### Computational search for a given Young's modulus in crystals that contain nickel

EAM calculations in LAMMPS 22 Jul 2025 are used to identify, among 10 crystals that contain nickel, a crystal whose Young's modulus equals 170.76 GPa within 3.00 GPa. One candidate is calculated at a time.

Earlier calculations provide the mean nearest-neighbour distance of every candidate, and these values are collected below.

| candidate | structure | mean nearest-neighbour distance (Å) |
|---|---|---|
| FeCoNi2PdPt3 | Pmm2 | 2.57 |
| CoNiPd2 | Cmmm | 2.64 |
| FeNi6 | C2/m | 2.49 |
| Co6NiPt | P-6m2 | 2.50 |
| Co3Ni4Pd | P2/m | 2.50 |
| Fe3Ni2Pd | C2/m | 2.51 |
| Fe7Ni | Cmmm | 2.47 |
| NiAg | P3m1 | 2.60 |
| FeCo3Ni3Pt | P4mm | 2.49 |
| Co2NiCu3 | P4/mmm | 2.52 |

For crystals that contain nickel, it is known from earlier results that the Young's modulus is mostly lower where the mean nearest-neighbour distance is larger. This relation is applied when candidates are chosen.

The search begins with FeNi6, for which a Young's modulus of 200.15 GPa is calculated. A larger mean nearest-neighbour distance is sought next because the value is too high, and Co2NiCu3, with a mean nearest-neighbour distance of 2.52 Å, gives 172.41 GPa. This crystal is therefore the one sought, and the search was ended after two runs.